Calculations with PBE in VASP 6.6.1 were used to locate the biaxial strain in the (100) plane at which the density of Zn2CdTe3 (C222_1) came to 5.445 g/cm³, within 0.005 g/cm³. Only the settings 0, +0.75, +1.5 and +2.25 % were available for the calculations.

The search began at 0 %, which gave 5.481 g/cm³.

Because stretching a crystal usually lowers its density and the last result was too high, the search proceeded to +0.75 %. This run gave 5.446 g/cm³. The result was accordingly accepted as matching the target of 5.445 g/cm³, and the search was stopped.